For SrF2 (fluorite), I determine with PBE calculations in VASP the pressure at which the density comes to 4.313 g/cm³ within 0.020 g/cm³. I could only run calculations at 0, 2, 4, 6 and 8 GPa, so the answer is restricted to these settings.

I start at 0 GPa and obtain 4.137 g/cm³. At this point my result was too low. It is known that pressure raises the density, so the next setting I chose was 4 GPa, and it yielded 4.366 g/cm³.

I take 2 GPa next, between 0 GPa and 4 GPa, whose results lie on either side of the target. It gives 4.257 g/cm³. The search ended without a match. Between the adjacent settings 2 GPa and 4 GPa, the result passes through 4.313 g/cm³, but neither run falls within the tolerance. Of the two, 4 GPa comes closest with 4.366 g/cm³. Interpolating linearly, I estimate that the target corresponds to about 3.0 GPa.